Which of 9 crystals of space group R3m has a band gap of 0.440 eV, within 0.090 eV? We calculate the band gap with revPBE in PySCF 2.15.1, one candidate at a time. Before these calculations, the structures had been relaxed with PBE.

Each candidate comes with a known mean atomic mass, listed here:

```
candidate,mean atomic mass (u)
Hg2BiCl,161
BaSrTi2O6,42
SrTiO3,37
Hg2SbCl,140
Ge2SnPb,118
TaAu3Se3S,130
NbAu3Se3S,119
B2PN,17
BaTiO3,47
```

Earlier results for crystals of space group R3m show that those with a higher mean atomic mass mostly have a smaller band gap. We use this to guide the choice.

1. We begin with SrTiO3 and get 2.111 eV.
2. That is too high. So next we pick a crystal with a higher mean atomic mass: NbAu3Se3S, at 119 u. It gives 0.539 eV.
3. This is too high, so we go to a crystal with a higher mean atomic mass. That is Hg2SbCl, with 140 u. Its result is 0.000 eV.
4. The result is too low. We move to a lower mean atomic mass and take TaAu3Se3S (130 u). It gives 0.418 eV.

It meets the target within the tolerance. We have found our crystal.